# Selecting one of the crystals of space group P-3m1 by its elastic constant C33

In this section, 8 crystals of space group P-3m1 were searched for one with an elastic constant C33 of 416.7 GPa to within 9.0 GPa. The runs were made one after another with PET-OMAD-S in UPET. The table below lists the mean nearest-neighbour distance of the candidates, taken from earlier calculations.

```
candidate	mean nearest-neighbour distance (Å)
Cu2Ir	2.54
In3Pd2	2.73
TiAl	2.79
LaIn2N3	2.39
Rb2PdC2	2.15
ZrHf2C2N	2.27
Cd6SeS5	2.71
ZrMo3N4	2.17
```

Among crystals of space group P-3m1, a larger mean nearest-neighbour distance had mostly gone with a lower elastic constant C33 in earlier results. The choice of candidates followed this trend. For Cd6SeS5, the first candidate, the elastic constant C33 was 115.9 GPa. The result fell short of the target, and a candidate with a smaller mean nearest-neighbour distance was chosen, ZrHf2C2N at 2.27 Å. This gave 419.0 GPa. This crystal was therefore the one sought, and the search ended after two runs.